Determination of the share of Al replaced by In that sets the lattice parameter a of ScAl3O6 (R3)

Calculations with MACE-MPA-0+D3(BJ) in MACE determine which share of Al replaced by In brings the lattice parameter a of ScAl3O6 (R3) to 5.125 Å, within 0.030 Å. For this search, runs are limited to 0, 33.3, 66.7 and 100 %.

At 0 %, the first calculation yields 4.924 Å. The first run used the outermost setting and gave a value that is too low. Only settings on one side remain, so the next run uses 66.7 %. It gives 5.297 Å. The last two runs define a straight line that meets the target at about 36 %. At 33.3 %, the nearest setting available, the result is 5.140 Å. This is within the tolerance of the target, and the search stops after three runs.